Which biaxial strain in the (001) plane brings the density of Mg2ZnO3 (I4/mmm) to 4.52 g/cm³, give or take 0.01 g/cm³? The calculations below, done with SevenNet-0 in SevenNet 0.13.0, settle it. Keep in mind that calculations could only be done for -1.6, -0.8, 0, +0.8 and +1.6 %.

The first run, at 0 %, gives 4.56 g/cm³.

The value so far is too high. Since stretching a crystal usually lowers its density, the next setting to try is +0.8 %, which gave 4.52 g/cm³.

That matches 4.52 g/cm³ within tolerance, so the search is done.